Picking a crystal by its maximum zone-centre phonon frequency without LO shift from among crystals that contain cobalt

The task: find among 8 crystals that contain cobalt one whose maximum zone-centre phonon frequency without LO shift is 304 cm⁻¹, within 10 cm⁻¹. I worked through the candidates one at a time with PBEsol in VASP.

Each candidate's mean atomic mass was available before the search:

```
candidate,structure,mean atomic mass (u)
Ti2MnCo,P4/mmm,52.40
Co5Pd,P4/mmm,66.85
HfInFeCo,F-43m,102.02
GaCo3N,Pm-3m,52.11
Al2CoMo,P4/mmm,52.21
MgCoO2,R-3m,28.81
Be2CoNi,Heusler,33.91
AlCoPt,half-Heusler,93.67
```

Among crystals that contain cobalt, earlier results suggest that a higher mean atomic mass mostly goes with a lower maximum zone-centre phonon frequency without LO shift. That gave me a way to choose. I started with Al2CoMo, which gives 373 cm⁻¹. That is too high, so next comes a crystal with a higher mean atomic mass: Co5Pd, with 66.85 u. It gives 264 cm⁻¹. Since the value is too low, I chose Ti2MnCo, with a mean atomic mass of 52.40 u, which is lower. The result is 360 cm⁻¹. The window I ended up with runs from 52.40 u to 66.85 u. That is where the mean atomic mass of the crystal I wanted ought to fall, given the rule I followed and the numbers from three runs. But none of the candidates I had yet to try has a mean atomic mass inside it. The closest was Co5Pd, at 264 cm⁻¹.